### Crystals with the wurtzite structure: selecting by band gap

The task is to find, among 10 crystals with the wurtzite structure, one with a band gap of 5.1 eV, within 0.2 eV. Candidates are calculated one by one with revTPSS in VASP 6.6.1. The geometries come from an earlier relaxation with PBE.

Candidates and their known mean atomic mass:

```
candidate	mean atomic mass (u)
GeSn	95.7
NbAs	83.9
SiC	20.0
NbN	53.5
SiSn	73.4
CrSe	65.5
InN	64.4
AlN	20.5
SiGe	50.4
BN	12.4
```

Earlier data on crystals with the wurtzite structure help here. Those with a higher mean atomic mass tend to have a smaller band gap. So the mean atomic mass points to the next candidate. The search begins with NbN, whose band gap is 0.0 eV. The result is below the target. So the next pick is BN, with a lower mean atomic mass of 12.4 u. It gives 5.1 eV. That is close enough to 5.1 eV. This crystal is the answer.